Which of 12 films that contain carbon has an ionisation energy of 9.270 eV, within 0.080 eV? The ionisation energy is calculated with PBEsol in VASP, one candidate at a time. Earlier calculations give the following band gaps for the candidates.

| candidate | crystal structure | film | band gap (eV) |
|---|---|---|---|
| LaLuCO(11-20) | R3m | 3.6 Å | 0.4 |
| Si2CSO(010) | Cc | 6.2 Å | 3.6 |
| CsCNO(100) | Pnma | 3.9 Å | 4.6 |
| VInC2(10-10) | P6_3mc | 5.9 Å | 0.2 |
| KCSN(010) | Pbcm | 9.9 Å | 4.2 |
| NaC(110) | I4_1/acd | 9.5 Å | 3.3 |
| VGaC2(11-20) | P6_3mc | 5.0 Å | 0.3 |
| CdSiCS(11-20) | P3m1 | 8.3 Å | 0.6 |
| BC2N(110) | P222_1 | 10.2 Å | 0.3 |
| Si3C(11-20) | P3m1 | 6.8 Å | 0.0 |
| CO2(0001) | P3_121 | 7.7 Å | 5.3 |
| RbAsC2N2(100) | – | 9 Å, As at the surface | 2.3 |

Among films that contain carbon, a larger band gap has mostly gone with a higher ionisation energy in earlier results, and the search uses this.

We start with NaC(110) and obtain 4.896 eV.

Below the target. Next is CO2(0001), whose band gap is larger at 5.3 eV, with a result of 9.221 eV.

Done: CO2(0001), with 9.221 eV.